Target: a mean nearest-neighbour distance of 2.464 Å for WSeS (single layer), with a tolerance of 0.002 Å. The setting to vary is the biaxial strain in its plane, and the calculations use WC in GPAW 26.7.0. We can only run the calculations at -2.4, -1.2, 0, +1.2 and +2.4 %.

The first run, at +1.2 %, gives 2.454 Å. The current value is too low. From physics, stretching a crystal usually moves its atoms apart. That points us to +2.4 %, and the run gives 2.463 Å. This meets the target of 2.464 Å within the tolerance. The search is complete.